### Finding the biaxial strain in the (0001) plane that gives AlAgTe2 (P-3m1) a chosen volume per atom

The question is at which biaxial strain in the (0001) plane the volume per atom of AlAgTe2 (P-3m1) reaches 25.56 Å³, within 0.08 Å³. Calculations with PW91 in ABINIT are used to answer it. Calculations are available only at -1.5, 0, +1.5 and +3 %.

The first setting tried is 0 %. It gives 25.42 Å³. So far the value is too low. The relevant fact is that stretching a crystal usually gives it more volume. Accordingly, +3 % is tried next. Its result is 26.14 Å³. Since the target falls between the values at 0 % and +3 %, the next setting is +1.5 %. The result is 25.80 Å³. A linear interpolation between the results for 0 % and +1.5 % reaches the target of 25.56 Å³ at about +0.6 %. That point lies between two available settings. Neither of them meets the tolerance. The closest result is 25.42 Å³, for 0 %.